We want the strain along [001] under uniaxial stress at which the static permittivity of BiSbO4 (Cmmm) comes to 25.27, give or take 0.08. Calculations with PBE in VASP should tell us. Keep in mind that the calculations can only be done at 0, +0.8, +1.6 and +2.4 %.

First up is 0 %, giving 23.68. Too low at the very first setting, which was already at the edge of the range. So the search can only continue on one side, and +0.8 % is the next stop. It returns 24.15. A straight line through the last two runs reaches the target at about +2.71 %. The nearest available setting is +2.4 %, which gives 25.27. The search ends here, since this is within the tolerance. Total: three runs.